Which strain along [100] under uniaxial stress puts the transverse strain of Ti2CoCu (P4/mmm) at 0.77 %, allowing 0.07 % either way? Runs with r2SCAN in the unnamed plane-wave code provide the answer. Runs were possible at a fixed set of values, namely -2, -1, +1 and +2 %.

At +2 %, the first calculation yields -0.70 %. The value stands too low at this point. Because a crystal that is stretched in one direction usually shrinks across it, the right move is clear. The search goes to +1 %. There it finds -0.35 %. By a linear estimate, the target lies near -2.2 %. The next run uses the closest setting, -2 %. It returns 0.74 %. It lies within the tolerance of the target. No further run is needed.